At which strain along [11-20] under uniaxial stress does the mean nearest-neighbour distance of TaCo6W (P-6m2) reach 2.4628 Å, within 0.0004 Å? Calculations with PBEsol in GPAW answer this. The available settings are -1.2, 0, +1.2 and +2.4 %. No others can be used.

First, a run at 0 %. It gives 2.4609 Å.

The current result is too low. Because stretching a crystal usually moves its atoms apart, the search turned to +2.4 %, which gave 2.4628 Å.

This is close enough to the target of 2.4628 Å. The search stops here.